At which share of Zn replaced by Cd does the lattice parameter b of MgZn5O6 (Cm) reach 3.59 Å, within 0.01 Å? Calculations with SevenNet-0 in SevenNet answer this. We can compute results at 0, 40, 60, 80 and 100 %, and at no other setting.

The first run, at 0 %, gives 3.30 Å.

The search started from an extreme setting. That run gave a value that was too low. All remaining settings therefore lie on one side. The next choice was 60 %, which gave 3.44 Å.

The direction was right, the step too short. A run at 80 % goes further and gives 3.52 Å.

The last two runs define a straight line. It meets the target near 97 %. The nearest setting we can use is 100 %, which gives 3.59 Å.

This matches the target within the tolerance, so the search ends after four runs.